Screening of point defects in crystals that contain antimony for a target defect formation energy

The question addressed is which of 13 point defects in crystals that contain antimony has a defect formation energy of 1.0 eV, within 0.1 eV. The defect formation energy is calculated one candidate at a time with PET-OMat-S in UPET. Values of maximum shift of a host atom from earlier calculations are given below for each candidate.

```
candidate   crystal structure                                                                       defect  max. shift of a host atom (Å)
RuSb2                    Pnnm                                                 Ru vacancy, cell of 23 atoms                           0.13
CoSbS                   P2_13                                                 Co vacancy, cell of 23 atoms                           0.16
GeSb2Te4                 R-3m                                          Te-on-Ge antisite, cell of 28 atoms                           0.11
AlInSbN                  P3m1                                          Sb-on-Al antisite, cell of 36 atoms                           0.28
In3SbAs2                 P3m1                                                 Sb vacancy, cell of 23 atoms                           0.41
InSb                    I-4m2                                          Sb-on-In antisite, cell of 32 atoms                           0.05
Sr3Zn4Sb4                Immm                                  Sr vacancy (17-fold site), cell of 32 atoms                           0.15
In6Sb5As                 P3m1                                   In vacancy (site 1 of 6), cell of 35 atoms                           0.48
Ga3SbAs2                 P3m1                            Sb-on-As antisite (site 2 of 4), cell of 36 atoms                           0.13
GaSb              zinc blende                                            Li interstitial, cell of 33 atoms                           0.08
AlGa2InSb4               Pmm2  Al interstitial, −2.25% biaxial strain in the (100) plane, cell of 33 atoms                           0.11
Al5SbAs3P                 R3m                                           Sb-on-P antisite, cell of 40 atoms                           0.22
InBiSb2Te6               Imm2                                   Te vacancy (site 6 of 6), cell of 29 atoms                           0.26
```

Earlier results for point defects in crystals that contain antimony show that those with a larger maximum shift of a host atom mostly have a higher defect formation energy. This trend is used to guide the choice of candidates. A first calculation was made for the Li interstitial in GaSb, giving -0.4 eV. Since the result was too low, the Sb-on-Al antisite in AlInSbN was chosen next for its larger maximum shift of a host atom of 0.28 Å. A value of 1.9 eV was obtained. Drawing a straight line through the last two results gives a maximum shift of a host atom of about 0.20 Å for the target. Among those left, the Sb-on-P antisite in Al5SbAs3P (0.22 Å) is nearest, and it yielded 1.0 eV. This crystal is therefore taken to be the one sought, and the search is concluded after three runs.